# Search over biaxial strain in the (0001) plane for a chosen volume per atom in GaInO3 (R3c)

This section records a search for the biaxial strain in the (0001) plane that brings the volume per atom of GaInO3 (R3c) to 10.898 Å³, with a tolerance of 0.020 Å³. All runs use r2SCAN in the unnamed code. Calculations are available only at the following settings: -0.8, 0, +0.8 and +1.6 %.

A first calculation at 0 % gives 10.992 Å³. It is known that stretching a crystal usually gives it more volume. With the current value too high, the next run therefore uses -0.8 % and returns 10.891 Å³. This is within the tolerance, and the search ends after two runs. By interpolation, the value would be exactly 10.898 Å³ at about -0.745 %.